## Finding the biaxial strain in the (001) plane that gives CsMgF3 (cubic perovskite) a chosen minimum direct gap

We want the biaxial strain in the (001) plane at which CsMgF3 (cubic perovskite) has a minimum direct gap of 6.91 eV, with a tolerance of 0.01 eV. Each run is a PBE calculation in Elk 10.4.9. The structures used here are not relaxed with the same method. They were relaxed earlier with PBEsol. The available settings are 0, +0.8, +1.6 and +2.4 %. Values between them cannot be run.

At +0.8 %, the first run gives 6.99 eV. The result is too high, and one point does not give a direction. A second run at 0 % gives 7.07 eV.

A straight line through the last two runs reaches the target at about +1.60 %. The nearest available setting is +1.6 %, and it gives 6.91 eV. This is within the tolerance, so the search ends.